I looked for the pressure that gives Na (bcc) a mean nearest-neighbour distance of 3.123 Å, allowing 0.020 Å either way. The calculations use PW91 in VASP. The available runs cover 0, 2, 4 and 8 GPa and nothing in between.

My first calculation is at 0 GPa. It gives 3.616 Å. At this point the value was too high, and it is known that pressure usually brings the atoms closer together. Following that, I tried 2 GPa, which gave 3.405 Å. From a straight line through the last two runs I expect the target near 4.7 GPa, so I go to 4 GPa, the closest available. The result is 3.281 Å. The linear estimate from the last two points is 6.5 GPa. I take 8 GPa as the nearest available setting. It gives 3.124 Å. This lies close enough to the target of 3.123 Å, and I stopped after four runs.